The question was which of 11 crystals that contain nitrogen had a density of states near the Fermi level of 0.369 states/eV per atom, within 0.010 states/eV per atom. We calculated the density of states near the Fermi level one candidate at a time, with BLYP in VASP. All the crystal structures had been relaxed beforehand with PBEsol, and those were the structures the calculations used.

The table below gave the mean atomic mass of each candidate, known before the search started.

| candidate | structure | mean atomic mass (u) |
|---|---|---|
| ZrTi2N2O | I4mm | 38.5 |
| Nb4CN3 | Cmmm | 53.2 |
| TaNb3N4 | Imm2 | 64.5 |
| HfTiCrN3 | Imm2 | 53.4 |
| TiN | rock salt | 30.9 |
| NbN | wurtzite | 53.5 |
| NbN | WC type | 53.5 |
| ZrWN2 | P-6m2 | 75.8 |
| Ta4CN3 | Cmmm | 97.2 |
| V4CN3 | Cmmm | 32.2 |
| Ti2AlN | P6_3/mmc | 34.2 |

Earlier results for crystals that contain nitrogen showed that those with a higher mean atomic mass mostly had a lower density of states near the Fermi level. We used that to guide the choice. We started with Ti2AlN, which gave 0.476 states/eV per atom. With the result above the target, we chose Nb4CN3, which had a higher mean atomic mass at 53.2 u, and got 0.413 states/eV per atom. Going by a straight line through the two latest results, we wanted a mean atomic mass near 66.5 u. That pointed to TaNb3N4, with 64.5 u, which gave 0.195 states/eV per atom. The value was too low. Next came HfTiCrN3, a crystal with a lower mean atomic mass (53.4 u), and it gave 0.369 states/eV per atom. That matched the target of 0.369 states/eV per atom, and the search ended after four runs.